The task was to identify which of 14 crystals that contain aluminium has an estimated Vickers hardness of 4.91 GPa within 0.09 GPa. The estimated Vickers hardness was computed successively for individual candidates with PBEsol in VASP 6.6.1.

Earlier calculations provide the formation energy for all candidates, as summarised below.

```
candidate           formation energy (eV/atom)
Al2Ga2SbAs3 (Cmm2)                      -0.279
InAlSb2 (P-4m2)                         -0.086
Al2In3As3P2 (R3m)                       -0.288
AlIn5As6 (Pmm2)                         -0.227
Al2InAs2P (I-4m2)                       -0.373
Al5As2P3 (R3m)                          -0.510
Al3Ga3SbAs3P2 (Cm)                      -0.332
Al4SbAs3 (Amm2)                         -0.325
AlIn2AsP2 (I-4m2)                       -0.299
AlInSbP (R3m)                           -0.187
AlGaIn2As4 (Cm)                         -0.270
AlGa2InP4 (I-42m)                       -0.385
Al2GaSb2P (Cm)                          -0.217
Al5SbAs2P2 (Imm2)                       -0.392
```

Among crystals that contain aluminium, a higher formation energy has mostly been found together with a lower estimated Vickers hardness in earlier results, and the selection of candidates was guided accordingly. The search started with Al5As2P3, whose estimated Vickers hardness comes out as 6.52 GPa. As the result exceeds the target, we turned to a crystal with a higher formation energy, namely Al4SbAs3 (-0.325 eV/atom), which yields 5.43 GPa. A straight line through the two most recent results meets the target at a formation energy near -0.237 eV/atom. The nearest remaining candidate, AlIn5As6 with -0.227 eV/atom, gives 4.17 GPa. Fitting a straight line to the last two points, the target corresponds to a formation energy near -0.285 eV/atom. Al2In3As3P2, at -0.288 eV/atom, is the nearest candidate left and yields 5.00 GPa. This crystal thus satisfies the target of 4.91 GPa within the tolerance and is the one sought.